**Matching a static permittivity within crystals that contain beryllium**

We search 13 crystals that contain beryllium for a static permittivity of 13.11 within 0.20, running PBE in VASP 6.6.1 for one candidate after another. For each candidate, the band gap is already known from previous calculations:

```
candidate     structure  band gap (eV)
BeSO4               I-4            6.9
ZnBeO2               Cm            2.6
ZnBeO2            I-42d            2.7
MgBeSe2          P6_3mc            2.6
MgBeO2               Cm            4.3
BeS            wurtzite            3.7
BeF2             P6_222            8.1
BeTe        zinc blende            2.0
BeO            wurtzite            7.4
MgBe3O4              Cm            5.5
Zn3BeS4           P-43m            2.7
NaBeAs     half-Heusler            1.6
BaBe3O4           P-62c            4.3
```

The choice of candidate follows a trend seen in earlier results for crystals that contain beryllium: a larger band gap mostly comes with a lower static permittivity. First, BeS is calculated, giving a static permittivity of 7.28. The value falls short. BeTe, with a smaller band gap of 2.0 eV, is tried next and gives 8.56. Since the value is too low, we choose NaBeAs, whose band gap is smaller at 1.6 eV. The result is 13.21. It is the crystal that was looked for, found after three runs.